Screening crystals of space group I4_1/amd for mean nearest-neighbour distance

The aim is a crystal among 16 crystals of space group I4_1/amd whose mean nearest-neighbour distance is 2.1245 Å, within 0.0400 Å. The mean nearest-neighbour distance is obtained with r2SCAN in GPAW 26.7.0 for one candidate after another.

The mean atomic mass is already known for each candidate:

```
candidate  mean atomic mass (u)
Ge                         72.6
ScPO4                      23.3
SrGa2                      75.7
SiO2                       20.0
YVO4                       34.0
TaMo                      138.4
BiO2                       80.3
YVSe4                      76.0
ZrS2                       51.8
LuNbO4                     55.3
CaCu2O2                    39.8
ScAsO4                     30.6
InAgSe2                    95.2
HfSnO4                     60.2
HfSiSe4                    87.1
SbO2                       51.3
```

Earlier data on crystals of space group I4_1/amd show that the mean nearest-neighbour distance is mostly larger where the mean atomic mass is higher. This holds for crystals of space group I4_1/amd and directs the search.

For SiO2, the first candidate, the mean nearest-neighbour distance comes out as 1.7634 Å. The result falls short of the target. SbO2, whose mean atomic mass is higher at 51.3 u, follows and gives 2.1257 Å. The search ends with SbO2: its value of 2.1257 Å meets the target after two runs.